Mean nearest-neighbour distance of crystals that contain indium: locating a target value

Among 12 crystals that contain indium, we look for one with a mean nearest-neighbour distance of 2.6926 Å, to within 0.0300 Å. Candidates are calculated one after another with PBEsol in VASP. For each candidate, the mean atomic mass is already available:

```
candidate,structure,mean atomic mass (u)
CrInF4,P-43m,40.47
InAgHg2Te4,I-42m,141.78
EuIn2SiGe,I4mm,96.46
InCuSnO4,Pmc2_1,51.58
In2CdSnSb4,Cm,118.47
Al3Ga2In3P7N,Cm,49.73
ScInNi2,Heusler,69.29
NbIn,I4_1/amd,103.86
KInP2O7,C2,29.81
YScGaInN4,P2/m,46.80
InB5As6,Cm,51.53
Al5Ga2InAs6P2,Pm,56.29
```

Among crystals that contain indium, a higher mean atomic mass has mostly gone with a larger mean nearest-neighbour distance in earlier results. The search uses this as a guide.

1. We start with InCuSnO4. The result is 2.1094 Å.
2. Too low. Next is a crystal with a higher mean atomic mass, namely NbIn (103.86 u), which gives 2.9171 Å.
3. The linear estimate from the last two results is a mean atomic mass of about 89.33 u. The closest remaining candidate is EuIn2SiGe, at 96.46 u, which gives 2.7502 Å.
4. Too high, so a lower mean atomic mass is chosen: ScInNi2, at 69.29 u. Result: 2.6788 Å.

The result is within the tolerance, so this is the crystal that was looked for.